The aim here is to find the biaxial strain in the (100) plane at which the phonon-limited electron mobility at 300 K of MgZnO2 (P-4m2) reaches 185 cm²/(V s), within 1 cm²/(V s). The calculations use PBEsol in Quantum ESPRESSO. Mobilities combine HSE06 bands (VASP) with GGA electron–phonon couplings (Quantum ESPRESSO). Calculations were possible only at -1.6, -0.8, 0, +0.8 and +1.6 %.

Starting with 0 %, we get 191 cm²/(V s). This is too high, but a single point does not show the direction, so we make a second run at −0.8 %. The result is 186 cm²/(V s). The result is within the tolerance, so the search is complete after two runs in total.